Runs with PBE in VASP determine at which pressure the lattice parameter a of GaBi (zinc blende) comes to 6.343 Å, within 0.010 Å. The settings open to calculation are 0, 1, 2 and 4 GPa, and no others.

A first run at 4 GPa yields 6.261 Å.

The current value is too low. It is known that pressure usually shortens the lattice parameters. The next setting is therefore 1 GPa, giving 6.396 Å.

The last two runs, joined by a straight line, put the target at about 2.2 GPa. The run at 2 GPa, nearest available, gives 6.346 Å.

The result is within the tolerance, and the search stops.